In this search, the setting that changes is the biaxial strain in the (001) plane, and the goal is a density of 6.524 g/cm³ for Sr2HfTiO6 (I4/m), within 0.007 g/cm³. All runs use SevenNet-l3i5+D3(BJ) in SevenNet. Only the following settings can be computed: -1.5, -1, -0.5 and 0 %.

The first run, at 0 %, gives 6.440 g/cm³. With the current result too low, physics offers a clear hint: stretching a crystal usually lowers its density. Following that hint, the search moves to −1 %, which gives 6.528 g/cm³. This is close enough to the target of 6.524 g/cm³, so the search stops after two runs. Between the calculated points, the exact value of 6.524 g/cm³ would fall at roughly −0.955 %.